## Adjusting pressure to reach a set volume per atom for Ni2Cu3Pd4Sn3 (P3m1)

At which pressure does the volume per atom of Ni2Cu3Pd4Sn3 (P3m1) reach 14.03 Å³, within 0.02 Å³? This is answered with PBEsol calculations in VASP. The accessible settings are limited to 0, 2, 4 and 6 GPa, and no intermediate values can be run.

A first run at 4 GPa yields 14.16 Å³. Because pressure lowers the volume per atom, a value that is too high indicates which side to search next. The choice is 6 GPa, giving 14.02 Å³.

This is within the tolerance of the target, and the search ends. Between the runs, interpolation puts the point of exactly 14.03 Å³ at about 5.86 GPa.